Which of these 10 crystals that contain indium reaches a band gap of 3.45 eV? A miss of up to 0.06 eV is allowed. We compute the band gap of one candidate after another, using r2SCAN in VASP 6.6.1. Before these calculations, each crystal structure had been relaxed with PBE.

We start from the mean atomic mass, which is known for all candidates:

| candidate | mean atomic mass (u) |
|---|---|
| AlInCu2O4 (P-31m) | 41.61 |
| InAgAu3 (P3m1) | 162.72 |
| GaIn3P4 (Cm) | 67.26 |
| ScInN2 (C2/m) | 46.95 |
| VInO4 (Cmcm) | 38.29 |
| In6SbAsP4 (Cm) | 84.12 |
| In2O (Pn-3m) | 81.88 |
| InAg9SnBi (P3m1) | 117.78 |
| In2CdSe4 (Aem2) | 93.99 |
| InCo2Ni (I4/mmm) | 72.84 |

Earlier work on crystals that contain indium helps here. In those crystals, the band gap mostly falls as the mean atomic mass rises. So we pick candidates accordingly.

Our first choice is GaIn3P4. The calculation gives 0.88 eV. The value falls short. We choose VInO4 next, since its mean atomic mass, 38.29 u, is lower. It gives 3.43 eV. That matches 3.45 eV. The search ends after two runs.